Goal: find the biaxial strain in the (001) plane at which BaFeCoAs2 (I-4m2) has a mean nearest-neighbour distance of 2.5243 Å (±0.0020 Å). All runs used PBE in VASP 6.6.1. Runs are only available at -2, -1, 0, +1 and +2 %.

The first run, at 0 %, gives 2.5408 Å. Stretching a crystal usually moves its atoms apart. With the current value too high, that points to -1 %, and the run there gives 2.5326 Å.

Drawing a straight line through the last two results gives about -2.0 %. At -2 %, the closest setting, the result is 2.5250 Å. Close enough to 2.5243 Å, so that ends the search after three runs.